Aim: find which of 10 films with (010) faces that contain molybdenum reaches a work function of 4.770 eV, give or take 0.040 eV. Method r2SCAN, program VASP 6.6.1, one crystal at a time. For each candidate the mean nearest-neighbour distance is already known from earlier calculations, as follows.

```
candidate        crystal structure    film  mean nearest-neighbour distance (Å)
Ta2WMoSi8(010)                Cmm2   8.0 Å                               2.5210
WMoSi4(010)                   Cmmm  11.7 Å                               2.5414
MoAsP(010)                  Cmc2_1  11.5 Å                               2.3711
W3Mo2Si10(010)                Fmmm   7.8 Å                               2.5216
TaWMo(010)                    Amm2   6.8 Å                               2.7247
Ti3MoN2(010)                  Imm2   4.1 Å                               2.0118
Ta2MoCN2(010)                 Amm2   9.1 Å                               2.0307
TiMo3N2(010)                  Imm2   8.4 Å                               2.0669
W2MoSi4Ge2(010)               C2/m   9.1 Å                               2.5449
NbWMo(010)                    Fmm2   6.8 Å                               2.7247
```

Among films with (010) faces that contain molybdenum, a larger mean nearest-neighbour distance has mostly gone with a larger work function in earlier results, so I let the mean nearest-neighbour distance guide my choice.

The first crystal I calculate is Ta2WMoSi8(010), with a work function of 4.356 eV. Too low, so next a crystal with a larger mean nearest-neighbour distance: TaWMo(010), at 2.7247 Å. It gives 4.802 eV. That is the one. I stop here.